**Searching crystals of two elements for a chosen refractive index**

Using LDA in Quantum ESPRESSO 7.5, we will calculate the refractive index of 10 crystals of two elements one by one until we find one at 2.9, allowing a deviation of 0.1. For the geometry, the structures were taken as relaxed earlier with PBE+D3(BJ).

Earlier calculations give the band gap of each candidate, listed in the table below.

| candidate | structure | band gap (eV) |
|---|---|---|
| AlCl3 | C2/m | 4.851 |
| WSe2 | P6_3/mmc | 0.810 |
| MoSe2 | P6_3/mmc | 0.678 |
| MoS2 | P6_3/mmc | 0.693 |
| CdI2 | R-3m | 1.770 |
| CdCl2 | R-3m | 3.101 |
| AuBr | P4_2/ncm | 1.353 |
| WS2 | P6_3/mmc | 0.807 |
| ZnCl2 | R-3m | 3.885 |
| CdBr2 | R-3m | 2.400 |

For crystals of two elements, earlier results show a common pattern: when the band gap is larger, the refractive index is mostly lower. Let's use that to pick candidates.

As a first try, CdI2 gives 2.4. This is too low, so a crystal with a smaller band gap is taken next: WSe2, with 0.810 eV. It gives 3.6. From the last two results, a linear estimate points to a band gap of roughly 1.370 eV. We try AuBr, whose band gap of 1.353 eV is nearest, and obtain 2.6. After three runs, it is time to take stock. The rule behind the search, together with the results we have, places the wanted band gap between 0.810 eV and 1.353 eV. No candidate that is still untried lies in that range. Of everything computed, AuBr came nearest, at 2.6.